The aim of this search is to find which of 8 sheets that contain sulfur has an effective hole mass of 0.63 mₑ, within 0.08 mₑ. The effective hole mass is calculated with rVV10 in VASP for one candidate at a time. The following table collects the band gap of every candidate, taken from earlier calculations.

```
candidate,form,band gap (eV)
Sn4SeS7,single layer,1.22
Ge2SeS,3 layers,1.10
Hf4SeS7,single layer,1.14
MoTeS,2 layers,0.81
HfS2,2 layers,1.28
InS,3 layers,0.80
Th2SeS5,2 layers,1.40
SnS2,single layer,1.43
```

Earlier results for sheets that contain sulfur indicate that a larger band gap mostly goes together with a smaller effective hole mass. The choice of candidates was based on this.

Starting with Hf4SeS7, the calculated effective hole mass is 0.25 mₑ. The value falls short of the target, and the search therefore moves to a smaller band gap. For Ge2SeS, with a band gap of 1.10 eV, the result is 0.58 mₑ. With this result the search is complete: this crystal is the one that was looked for, and it took two runs to find it.